Setting the volume per atom of InAlN2 (P3m1) by biaxial strain in the (0001) plane

Target: a volume per atom of 13.36 Å³ for InAlN2 (P3m1), tolerance 0.01 Å³. Variable: biaxial strain in the (0001) plane. Calculations: MACE-MPA-0 in MACE 0.3.16. Runs are available only at the following settings: 0, +0.5, +1 and +1.5 %.

The first run, at +1.5 %, gives 13.45 Å³. Stretching a crystal usually gives it more volume. With the value too high, this points to +0.5 % as the next setting. Result: 13.25 Å³. A straight line through the last two runs reaches the target at about +1.05 %. The nearest available setting is +1 %, which gives 13.35 Å³. This is within tolerance of the target, and the search ends.